We have 16 films with (010) faces that contain silicon, and we want to find one with a density of states near the Fermi level of 0.448 states/eV per atom, within 0.020 states/eV per atom. The density of states near the Fermi level is calculated with PBEsol in the unnamed code, one candidate at a time.

Here are the candidates together with their mean nearest-neighbour distances, taken from earlier calculations.

| candidate | crystal structure | film | mean nearest-neighbour distance (Å) |
|---|---|---|---|
| NiPdSiGe(010) | Pmc2_1 | 17.8 Å | 2.35 |
| Ti2SiC(010) | Pmc2_1 | 14.1 Å | 2.18 |
| Co2NiPtSi4(010) | – | 12 Å, Ni at the surface | 2.27 |
| PtIrSiGe(010) | Pmc2_1 | 6.1 Å | 2.36 |
| LaSi(010) | Pnma | 7.9 Å | 2.74 |
| NiPdSi2(010) | Pmn2_1 | 10.7 Å | 2.33 |
| Co2CuAgSi4(010) | – | 11 Å, Ag at the surface | 2.30 |
| Si4Ge3SnC2(010) | Cm | 5.5 Å | 2.05 |
| TiTaSi4(010) | Amm2 | 7.1 Å | 2.47 |
| CoNiSiGe(010) | Pmc2_1 | 17.3 Å | 2.26 |
| Co2PdPtSi4(010) | – | 12 Å, Pd at the surface | 2.29 |
| NiPdSi(010) | Amm2 | 5.6 Å | 2.31 |
| TiPdSi2(010) | Pmc2_1 | 9.5 Å | 2.41 |
| W2MoSi5Ge(010) | Cm | 6.8 Å | 2.54 |
| Ti2VSi2Ge(010) | – | 9 Å, V at the surface | 2.53 |
| NbW2SiGe5(010) | Cm | 4.7 Å | 2.60 |

Earlier calculations on films with (010) faces that contain silicon show a trend that guides our choice: crystals of this kind with a larger mean nearest-neighbour distance mostly have a higher density of states near the Fermi level. We start with NiPdSi2(010), whose density of states near the Fermi level comes out as 0.336 states/eV per atom. Too low. So the next pick has a larger mean nearest-neighbour distance. TiTaSi4(010), with 2.47 Å, gives 0.449 states/eV per atom. Because this result is within the tolerance, this crystal is the one we were looking for.